Among 10 crystals of space group Pmmm, the aim is to find one with a mean nearest-neighbour distance of 2.147 Å, within 0.030 Å, calculating one candidate at a time with PBEsol in SIESTA. The following table gives the known mean atomic mass of every candidate.

| candidate | mean atomic mass (u) |
|---|---|
| FeCoPdPt | 104.1 |
| ZrHf2SnO8 | 57.9 |
| CaMgSnPBr3 | 64.8 |
| Rb2Sn2I3Cl3 | 89.5 |
| CoNiPtW | 124.1 |
| HfPtSi2 | 107.4 |
| CaZn2SbP | 64.7 |
| Ba2YCu3O7 | 51.2 |
| NiCuPdSn | 86.8 |
| TaW3O8 | 71.7 |

As earlier results for crystals of space group Pmmm show, those with a higher mean atomic mass tend to have a larger mean nearest-neighbour distance, which serves as a guide in choosing candidates.

1. For Rb2Sn2I3Cl3, the first candidate, the mean nearest-neighbour distance comes out as 3.069 Å.
2. With the value too high, Ba2YCu3O7 follows, having a lower mean atomic mass of 51.2 u. It gives 2.080 Å.
3. Drawing a straight line through the last two results places the target near a mean atomic mass of 53.8 u. The closest remaining candidate is ZrHf2SnO8, with 57.9 u, which yields 2.082 Å.
4. The result is too low, so the next candidate should have a higher mean atomic mass: CaZn2SbP, at 64.7 u, which gives 2.585 Å.

Taken together, the four runs narrow the expected mean atomic mass of the wanted crystal to the range between 57.9 u and 64.7 u, with 2.147 Å as the aim. None of the candidates not yet tried lies in that range, so the search stops here. The closest value obtained was 2.082 Å, for ZrHf2SnO8.